This search asks which of 12 crystals of three elements has a density of 2.13 g/cm³, within 0.30 g/cm³. We calculate the density with SevenNet-0 in SevenNet, one candidate at a time. The table below lists the mean atomic mass of each candidate, which is already known.

\begin{tabular}{lrr}
\hline
candidate & structure & mean atomic mass (u) \\
\hline
ZrSiO4 & C2 & 31 \\
LaCu2Ge2 & I4/mmm & 82 \\
MgZn3S4 & P3m1 & 44 \\
FeSiGe & Ima2 & 52 \\
VMo2N3 & P-6m2 & 47 \\
TaVC & P3m1 & 81 \\
KNa5P2 & P-6m2 & 27 \\
Ti2MoGe2 & P4/mbm & 67 \\
GaSbO4 & P3\_121 & 43 \\
LuScTe2 & R-3m & 119 \\
Hf2GaC & P6\_3/mmc & 110 \\
InAlSb2 & P-4m2 & 96 \\
\hline
\end{tabular}

In earlier results, crystals of three elements whose mean atomic mass is higher mostly show a density that is higher. The choice of candidates relies on this.

The first candidate is Hf2GaC, with a density of 10.91 g/cm³.

The result exceeds the target. We pick ZrSiO4, with a lower mean atomic mass of 31 u, and obtain 2.11 g/cm³.

This crystal reaches the target of 2.13 g/cm³ within the tolerance, and the search stops.